We search for the biaxial strain in the (0001) plane that brings the mean nearest-neighbour distance of MgCd2S3 (P3m1) to 2.4837 Å ± 0.0010 Å. All runs use PBEsol in VASP. The available settings are 0, +1.2, +2.4 and +3.6 %. No other settings can be run.

At +2.4 %, the first run gives 2.5004 Å.

The last result is too high, and stretching a crystal usually moves its atoms apart. The next setting is +1.2 %. It yields 2.4936 Å.

A straight line through the last two runs reaches the target at about −0.5 %. The nearest available setting is 0 %. It gives 2.4840 Å.

This value is within the tolerance of the target. The search took three runs in total.